Calculations with PET-OMat-S in UPET were used to find, among 14 crystals that contain tantalum, one whose maximum zone-centre phonon frequency without LO shift is 787.73 cm⁻¹, within 20.00 cm⁻¹. One candidate was calculated at a time.

Earlier calculations have already provided the volume per atom of every candidate. These values are listed here:

```
candidate    structure  volume per atom (Å³)
TaNb2Ru9          Cmmm                 14.82
Ta3Si5            Pmmm                 15.47
Ta3NbC2N2         P3m1                 13.79
Ca2LaTaO6         I4/m                 14.79
Zr2TaN3         I4/mmm                 11.66
Ti3TaCo8           R3m                 12.32
TaWC              P3m1                 13.28
Ta2GaC             R3m                 14.43
TaNb2      cubic Laves                 18.90
TaVCN              P-6                 10.76
Ta2Mo3CN4         P3m1                 10.56
ZrTaSiGe        Pmn2_1                 17.80
HfTiTaAl9         Fmm2                 16.35
Ta4V6GaSi        P-3m1                 14.98
```

For crystals that contain tantalum, a larger volume per atom has been found in earlier results to go mostly with a lower maximum zone-centre phonon frequency without LO shift. The choice was guided by this.

First, TaNb2 was calculated, with a result of 356.80 cm⁻¹. Too low a result was obtained, and the next candidate, TaWC, was picked for its smaller volume per atom of 13.28 Å³. Its result is 652.14 cm⁻¹. From a straight line through the last two results, a volume per atom of about 10.70 Å³ would be needed. TaVCN, with 10.76 Å³, is the closest of those left and gave 786.90 cm⁻¹. With this value the target of 787.73 cm⁻¹ is reached within the tolerance, and this crystal was taken as the answer after three runs.